For Ta2NbN3 (P-62m), the pressure is varied until the lattice parameter c reaches 2.887 Å, within 0.001 Å. Each value comes from PBEsol in VASP 6.6.1. Runs are restricted to 0, 2, 4 and 8 GPa, and no other settings can be requested.

Starting at 8 GPa, the result is 2.873 Å. Pressure usually shortens the lattice parameters. With the value so far too low, the search continues at 2 GPa, which yields 2.887 Å. This matches the target of 2.887 Å within tolerance. The search stops after two runs.